We want the pressure at which TiCu (P4/nmm) has a lattice parameter c of 5.728 Å, give or take 0.006 Å. The runs below use LDA in CP2K. For this one, runs can be done at 0, 3, 6 and 12 GPa and nowhere in between.

A first calculation at 6 GPa comes out at 5.699 Å. At this point the result is too low. The physics helps here: pressure usually shortens the lattice parameters. So 3 GPa is the sensible next step, and it returns 5.728 Å. That is within the tolerance, so the search stops here.